Candidate search for a given maximum zone-centre phonon frequency without LO shift among crystals of space group P312

Among 10 crystals of space group P312, one with a maximum zone-centre phonon frequency without LO shift of 278 cm⁻¹ ± 20 cm⁻¹ is sought. Each candidate is calculated in turn, using PET-MAD-S 1.6 in UPET. For each candidate, the bulk modulus is already available from earlier calculations. Values are listed below.

| candidate | bulk modulus (GPa) |
|---|---|
| Ta6CN2 | 245 |
| LiMgAlF6 | 92 |
| Ta4CN | 254 |
| BaGaAgF6 | 55 |
| NaCaLaBr6 | 24 |
| NaCaLaCl6 | 27 |
| BaLiGaF6 | 54 |
| Al10WMo | 127 |
| LiNiIO6 | 74 |
| BaMoGeO6 | 101 |

Guide for the choice: in earlier results on crystals of space group P312, those with a higher bulk modulus mostly had a higher maximum zone-centre phonon frequency without LO shift.

The search begins with BaLiGaF6, which gives 543 cm⁻¹.

Too high. Next is NaCaLaBr6, with the lower bulk modulus of 24 GPa, giving 180 cm⁻¹.

Linear estimate: target at bulk modulus ≈ 32 GPa. The closest remaining candidate, NaCaLaCl6 at 27 GPa, gives 268 cm⁻¹.

This crystal matches the target of 278 cm⁻¹. The search ends after three runs.